### Search over share of La replaced by Lu for a target density in LaAlO3 (cubic perovskite)

The question is at which share of La replaced by Lu the density of LaAlO3 (cubic perovskite) reaches 7.4 g/cm³, within 0.1 g/cm³. Calculations with r2SCAN in the unnamed code answer it. Runs are available only at 0, 25, 50, 75 and 100 %.

The first run, at 75 %, gives 8.0 g/cm³. The value exceeds the target. With only one run the direction is unclear. At 25 %, the second run gives 7.0 g/cm³. A straight line through the last two results meets the target near 45 %. The run at 50 % gives 7.5 g/cm³. This value lies close enough to the target of 7.4 g/cm³. The search is complete.